**Finding a crystal with a chosen maximum zone-centre phonon frequency without LO shift among crystals of space group P3m1**

Question: which of 14 crystals of space group P3m1 has a maximum zone-centre phonon frequency without LO shift of 193.9 cm⁻¹, within 20.0 cm⁻¹? The maximum zone-centre phonon frequency without LO shift is calculated one candidate at a time with MACE-MPA-0 in MACE.

The table lists the volume per atom of each candidate, taken from earlier calculations.

```
candidate	volume per atom (Å³)
ZrSiGe2	24.215
Mg2Cd2SeS3	25.778
V7GeSnC7	12.428
TiTaNb2C4	12.851
AlTlAsP	25.540
CuAgPtIr	15.049
Pb2TeSe	41.444
Mn2BeSeS2	19.925
LaY2GaO6	13.655
ZrHfSnPb3O9	14.767
CoCuSbAs	16.532
ZnCoTe2	26.751
YAlP2	25.388
AlGa4BN6	10.531
```

Earlier results for crystals of space group P3m1 show that those with a larger volume per atom mostly have a lower maximum zone-centre phonon frequency without LO shift. This guides the choice of the next candidate. The first candidate is Mn2BeSeS2. Its maximum zone-centre phonon frequency without LO shift comes out as 497.9 cm⁻¹. To bring the value down, Mg2Cd2SeS3 is chosen for its larger volume per atom (25.778 Å³). Result: 342.2 cm⁻¹. Too high, so a crystal with a larger volume per atom is next: ZnCoTe2 (volume per atom 26.751 Å³). It gives 199.3 cm⁻¹. This crystal is the one that was looked for, and the search ends.